**Adjusting the pressure to give TiAl (P4/mmm) a chosen basal-plane Drude plasma energy**

The aim is a basal-plane Drude plasma energy of 5.164 eV for TiAl (P4/mmm), within 0.010 eV, by changing the pressure. Each setting was calculated with PBEsol, using GPAW. One thing to be aware of is that the setting cannot be varied freely. Runs are possible at 0, 2, 4, 6 and 8 GPa and at no other values.

I started at 6 GPa, which gives 5.254 eV.

That lies above the target, and from one run there is no way to know the right direction. So I checked 8 GPa, and it gives 5.308 eV.

If the value changed linearly, the target would be reached near 2.7 GPa. So the next run is at 2 GPa, the nearest setting available, giving 5.140 eV.

With the target somewhere between 2 GPa and 6 GPa, the obvious next setting is 4 GPa. The result is 5.202 eV.

Between 2 GPa and 4 GPa there is no setting left to try, and neither result is within the tolerance of the target. The target, 5.164 eV, lies between them. The nearest result is that of 2 GPa, 5.140 eV, and a linear interpolation puts the crossing at about 2.8 GPa.

If it helps, this table lists each run from the first to the last.

```json
[
  {"pressure (GPa)": 6, "basal-plane Drude plasma energy (eV)": 5.254},
  {"pressure (GPa)": 8, "basal-plane Drude plasma energy (eV)": 5.308},
  {"pressure (GPa)": 2, "basal-plane Drude plasma energy (eV)": 5.140},
  {"pressure (GPa)": 4, "basal-plane Drude plasma energy (eV)": 5.202}
]
```